# Locating a wanted density among crystals that contain nitrogen

The task is to find which of 16 crystals that contain nitrogen has a density of 15.5 g/cm³, to within 0.4 g/cm³. Calculations with PBEsol in VASP 6.6.1 give the density of one candidate at a time.

The following table gives the known mean atomic mass of all candidates.

```
candidate    structure  mean atomic mass (u)
Ga2InSbN2         Imm2                  67.3
Ta2W3C2N3         Amm2                  97.9
In4B4AsP3N4       P3m1                  45.4
Ni2BrN            P3m1                  52.8
Zr2HfNbN4          R3m                  63.7
Ga8SbP5N2          R3m                  53.9
Hf5WN6          P4/mmm                  96.7
Nb5C2N3           C2/m                  53.1
Ti2N            rutile                  36.6
Hf2Nb2AlN5      I4/mmm                  64.0
In2PN            P-4m2                  68.7
ScIn2N3          P-3m1                  52.8
In4PN3              Pm                  66.5
Zr3Ti3C2N4        Pmm2                  41.4
HfNbW2N4          P3m1                  86.9
Ti4C3N           Pm-3m                  30.2
```

Earlier results indicate that, within crystals that contain nitrogen, the density is mostly higher where the mean atomic mass is higher. This trend guides the selection.

We begin with Hf5WN6 and obtain 14.5 g/cm³. Since the value is too low, the search moves to Ta2W3C2N3, whose mean atomic mass is higher at 97.9 u. Its result is 15.6 g/cm³. This crystal fits the target of 15.5 g/cm³, and the search concludes after two runs in total.